Which of 15 crystals that contain zirconium has a formation energy of −1.591 eV/atom, within 0.070 eV/atom? We calculate the formation energy one candidate at a time with PET-OMAD-S in UPET 0.3.1. Earlier calculations provide the mean nearest-neighbour distance of each candidate, listed below.

```
candidate     structure  mean nearest-neighbour distance (Å)
Zr2Hf5N7           C2/m                                2.234
Zr3Hf2TaN6         P3m1                                2.230
Zr3Hf3SiN7         I4mm                                2.140
Zr2HfTiN2          Amm2                                2.155
Zr3WSi2            Fmm2                                2.671
ZrHfAu4            C2/m                                2.870
ZrWC2             P-6m2                                2.234
Zr4PN3            Pm-3m                                2.380
ZrHfCN               Pm                                2.258
Zr2Ag              Cmcm                                2.969
ZrNb2N3           P-3m1                                2.206
Zr3Al             Pm-3n                                2.820
ZrMo2       cubic Laves                                2.815
ZrHf3Al2C2         P3m1                                2.436
ZrPd4Si             P-6                                2.574
```

The choice follows a trend from earlier results for crystals that contain zirconium: where the mean nearest-neighbour distance is larger, the formation energy is mostly higher.

The search begins with ZrPd4Si. Its formation energy is −0.690 eV/atom. We are above the target and move to a smaller mean nearest-neighbour distance: ZrNb2N3, at 2.206 Å, yields −1.439 eV/atom. To bring the value down, we take Zr3Hf3SiN7, a crystal with a smaller mean nearest-neighbour distance of 2.140 Å. The result is −1.631 eV/atom. The result identifies this crystal as the one sought, which completes the search.